The question addressed here is which of 13 crystals that contain chromium has an elastic constant C11 of 189.72 GPa, within 10.00 GPa. The elastic constant C11 is calculated for one candidate at a time with PET-OMat-S in UPET. For each candidate the volume per atom is known from prior calculations, as set out below.

```
candidate   structure  volume per atom (Å³)
Cr2BiPO6           R3                 12.82
VCrN2          P4/mmm                  8.76
Ti3CrN4         P-6m2                  9.37
TiCrN2            P-6                  9.55
CrH2         fluorite                  5.89
Ta8Cr          I4/mmm                 17.58
VCrMo4N6         P3m1                  9.57
Cr2Pt2SnSb        R3m                 19.93
CrCd2O4        I4/mmm                 12.09
VCrCl2F6        Fm-3m                 13.24
Ta3VCrC5          R3m                 10.32
CrSi2          P6_422                 11.87
Ti3CrMo2N6        P-6                 10.31
```

Earlier results for crystals that contain chromium show that those with a larger volume per atom mostly have a lower elastic constant C11, and this tendency guides the choice of candidates.

The first calculation concerns CrCd2O4 and yields an elastic constant C11 of 202.20 GPa.

The value lies above the target. The next candidate is therefore Cr2BiPO6, with a larger volume per atom of 12.82 Å³, and its calculation yields 195.46 GPa.

Accordingly, this is the crystal sought, and no further candidates need to be examined.